Among 11 crystals of space group Cmc2_1, one with a volume per atom within 0.80 Å³ of 31.76 Å³ is sought. Calculations are performed with PET-OMat-S+D3(BJ) in UPET for a single candidate at a time. The following table gives the known mean atomic mass for every candidate.

| candidate | mean atomic mass (u) |
|---|---|
| La2Ti2O7 | 44.14 |
| CrI2 | 101.93 |
| In2S3 | 65.16 |
| In2O3 | 55.53 |
| HfSi2C3 | 45.12 |
| HgCl2 | 90.50 |
| Zn2CdS3 | 56.56 |
| Ga4SbAs3 | 78.18 |
| GaInS3 | 56.14 |
| Li2GeO3 | 22.42 |
| HgBr2 | 120.13 |

In earlier results for crystals of space group Cmc2_1, the crystals with a higher mean atomic mass mostly also have a larger volume per atom. The search makes use of this.

1. In2O3 is calculated first. Its volume per atom is 12.82 Å³.
2. Since the result is too low, the search moves to a higher mean atomic mass. The candidate HgBr2, whose mean atomic mass is 120.13 u, gives 32.51 Å³.

The search among the crystals is therefore complete, with this crystal meeting the target of 31.76 Å³.